**Tuning the band gap of Ge3N4 (P31c) by pressure**

For Ge3N4 (P31c), the pressure that gives a band gap of 2.94 eV, within 0.04 eV, is sought with PBEsol calculations in the unnamed plane-wave code. Only the settings 0, 4, 8 and 16 GPa are available for runs.

Starting at 0 GPa gives 2.19 eV.

The first run sat at the edge of the settings and fell short. Only one side is left to try. 4 GPa comes next and yields 2.41 eV.

The last two runs, joined by a straight line, point to about 13.6 GPa. 16 GPa is the closest available and gives 2.95 eV.

That is close enough to 2.94 eV, within tolerance, so no further run is made.